## Band gap of crystals that contain sodium: search for a set value

Question: which of the 12 crystals that contain sodium has a band gap of 7.74 eV, within 0.20 eV? The band gap is calculated with r2SCAN in VASP, one candidate at a time. For each candidate, the volume per atom is already available from earlier calculations:

```
candidate	structure	volume per atom (Å³)
NaLi2As	Heusler	16.21
NaAu2Br2Cl	P3m1	23.61
KNaNb2O6	P4/mmm	12.53
K3NaTe2O8	P-3m1	17.28
Ba6Na2PN	P-3m1	49.11
Na2MnF6	Fm-3m	12.08
Na3TaS4	I-43m	22.78
NaN3	I4/mcm	19.22
RbNaH2	P4/mmm	21.44
CsNaPdI2Br4	I-4m2	34.76
Na2Ta4O11	R-3c	12.07
NaAlF4	Cmcm	11.74
```

The choice is guided by earlier results for crystals that contain sodium, in which those with a larger volume per atom mostly have a smaller band gap.

First candidate: Na2Ta4O11, with a band gap of 3.98 eV. The result falls short of the target. Next: NaAlF4, whose volume per atom is smaller (11.74 Å³). Result: 7.76 eV. The target is 7.74 eV, and this crystal meets it. Total: two runs.